**A target formation energy among crystals that contain aluminium**

The task is to find, among 11 crystals that contain aluminium, one whose formation energy is -1.62 eV/atom, within 0.06 eV/atom. Candidates are calculated one after another with PET-OMAD-S in UPET. From earlier calculations, the mean nearest-neighbour distance of each candidate is already known:

| candidate | structure | mean nearest-neighbour distance (Å) |
|---|---|---|
| AlW | P3m1 | 2.75 |
| AlIn4Sb4P | P4mm | 2.89 |
| ZrTa3Al2C2 | P3m1 | 2.35 |
| Y2AlIn3N6 | Cm | 2.19 |
| AlGaAu2S4 | I-4 | 2.33 |
| ZrHf3Al2C2 | P3m1 | 2.44 |
| Y2ScAlN4 | P4mm | 2.12 |
| NbAlIr2 | P4/mmm | 2.63 |
| Sc4AlInN6 | C2/m | 2.16 |
| Al2GaCu3S6 | C2/m | 2.19 |
| VAl | WC type | 2.69 |

Among crystals that contain aluminium, a larger mean nearest-neighbour distance has mostly gone with a higher formation energy in earlier results, and this guides which candidate we try. The first candidate is Y2AlIn3N6, with a formation energy of -0.67 eV/atom. That result is too high, so a crystal with a smaller mean nearest-neighbour distance comes next: Y2ScAlN4, whose mean nearest-neighbour distance is 2.12 Å. It gives -1.62 eV/atom. This crystal meets the target, and the search ends after two runs.